Search for a target lattice parameter a among crystals of space group Pmmn

The aim is to find which of 8 crystals of space group Pmmn has a lattice parameter a of 3.5096 Å, within 0.0200 Å. The lattice parameter a is calculated with PBE+D3(BJ) in Quantum ESPRESSO, one candidate at a time.

The mean atomic mass of each candidate is already known and is listed in the table below.

\begin{tabular}{lr}
\hline
candidate & mean atomic mass (u) \\
\hline
InBrO & 70.2 \\
CuTe & 95.6 \\
AlIO & 56.6 \\
GaSBr & 60.6 \\
InClO & 55.4 \\
AlOF & 20.7 \\
CuBiSe2 & 107.6 \\
AlClO & 26.1 \\
\hline
\end{tabular}

In earlier results for crystals of space group Pmmn, those with a higher mean atomic mass mostly had a larger lattice parameter a. The search relies on this trend when choosing candidates.

The first calculation is made for AlClO and yields 3.1541 Å. Since the result is below the target, a crystal with a higher mean atomic mass is chosen next. This is AlIO, whose mean atomic mass is 56.6 u, and its result is 3.5072 Å. This crystal meets the target of 3.5096 Å within the tolerance, and the search ends after two runs.